We seek the pressure at which ZrSnPb2O6 (Fm-3m) attains a volume per atom of 13.48 Å³ to within 0.03 Å³, determining it through PBEsol calculations in VASP. It should be kept in mind that the available settings are limited to 0, 2.5, 5 and 7.5 GPa.

The search begins at 0 GPa, where the result is 13.85 Å³.

The result so far was too high, and since pressure lowers the volume per atom, the next run used 5 GPa, which gave 13.47 Å³.

This lies within the tolerance, and the search ended there.

Exactly 13.48 Å³ would, by interpolation between the runs, be attained near 4.87 GPa.